We ask at which strain along [010] under uniaxial stress the volume per atom of TaPtSe4 (C2/c) reaches 21.409 Å³ within 0.006 Å³, and answer this with PBE+D3(BJ) calculations in GPAW. We compute this quantity only at -0.75, 0, +0.75 and +1.5 %.

At 0 %, the calculation yields 21.331 Å³.
Because stretching a crystal usually gives it more volume and the present value is too low, we choose +0.75 % as the next setting. It gives 21.368 Å³.
From a linear estimate, the target lies at about +1.58 %. The nearest setting we can use is +1.5 %, and it yields 21.413 Å³.
This run satisfies the tolerance and completes the search.